Selection of a crystal with a target maximum zone-centre phonon frequency without LO shift from crystals of two elements

The target is a maximum zone-centre phonon frequency without LO shift of 226 cm⁻¹, within 10 cm⁻¹, among 8 crystals of two elements. The maximum zone-centre phonon frequency without LO shift is obtained for one candidate at a time from PBE+D3(BJ) calculations in VASP.

Values of the mean nearest-neighbour distance, known from earlier calculations, are tabulated below for all candidates.

```
candidate    structure  mean nearest-neighbour distance (Å)
GaS               R-3m                               2.3432
BiI3              C2/m                               3.0905
CdCl2             R-3m                               2.6549
BeSe       zinc blende                               2.2139
PtS2            P6_3mc                               2.3881
TiS2             P-3m1                               2.4082
Al2S3            P-3m1                               2.3559
SiS2            P2_1/c                               2.1362
```

The choice is guided by earlier results for crystals of two elements, in which those with a larger mean nearest-neighbour distance mostly have a lower maximum zone-centre phonon frequency without LO shift.

The first crystal calculated is BeSe, with the result 519 cm⁻¹. The result lies above the target. Moving to a larger mean nearest-neighbour distance, the next candidate is BiI3, at 3.0905 Å, and it gives 137 cm⁻¹. This is too low, so a crystal with a smaller mean nearest-neighbour distance is taken next: CdCl2, whose mean nearest-neighbour distance is 2.6549 Å. It gives 224 cm⁻¹. The result matches the target of 226 cm⁻¹, so this is the crystal that was looked for.